Screening crystals of space group P4/mmm that contain fluorine for a target band gap

This section follows a search through 13 crystals of space group P4/mmm that contain fluorine for a band gap of 0.828 eV, with a tolerance of 0.200 eV, where each candidate was calculated in turn with PBEsol in ABINIT.

Earlier calculations give the mean nearest-neighbour distance of every candidate, and these values are collected in the following table.

<table>
<tr><th>candidate</th><th>mean nearest-neighbour distance (Å)</th></tr>
<tr><td>KWN2F</td><td>2.15</td></tr>
<tr><td>CsAgClF</td><td>2.58</td></tr>
<tr><td>YH2F</td><td>2.13</td></tr>
<tr><td>Cs2BrF</td><td>3.39</td></tr>
<tr><td>InHF2</td><td>1.97</td></tr>
<tr><td>CsKClF</td><td>2.97</td></tr>
<tr><td>CsWN2F</td><td>2.21</td></tr>
<tr><td>Ag2BrF</td><td>2.57</td></tr>
<tr><td>InH2F</td><td>1.95</td></tr>
<tr><td>NbSF2</td><td>2.10</td></tr>
<tr><td>CsRbClF</td><td>3.11</td></tr>
<tr><td>CsPbIF2</td><td>2.84</td></tr>
<tr><td>RbWN2F</td><td>2.17</td></tr>
</table>

For crystals of space group P4/mmm that contain fluorine, previous results indicate that the band gap is mostly larger when the mean nearest-neighbour distance is larger, and the search made use of this.

1. The search begins with CsWN2F, which gives a band gap of 0.000 eV.
2. To raise the value, the search moves to a larger mean nearest-neighbour distance and takes Ag2BrF (2.57 Å), which gives 0.000 eV.
3. The value is too low, which points to a crystal with a larger mean nearest-neighbour distance, and CsPbIF2, whose mean nearest-neighbour distance is 2.84 Å, yields 1.952 eV.
4. Drawing a straight line through the last two points gives a mean nearest-neighbour distance of roughly 2.68 Å for the target, and the nearest remaining candidate, CsAgClF (2.58 Å), yields 0.783 eV.

This is the crystal the search was looking for, so no further candidates were examined.